For Ta4WC5 (Immm), the share of Ta replaced by Hf is to be found at which the density of states near the Fermi level equals 0.285 states/eV per atom within 0.001 states/eV per atom. Runs are made with PBE in CP2K. The crystal structures were relaxed beforehand with PBEsol. The available settings are restricted to 0, 25, 50, 75 and 100 %.

The search is begun at 100 %, where 0.249 states/eV per atom is found. The first run was made at an extreme of the available settings, and the value obtained was too low. Only the settings on one side therefore remain, and 50 % is taken next. It gives 0.288 states/eV per atom. Between 50 % and 100 % the target must be crossed, so 75 % is taken next, with the result 0.285 states/eV per atom. Agreement with the target within the tolerance is reached, and the search is closed, three runs having been made.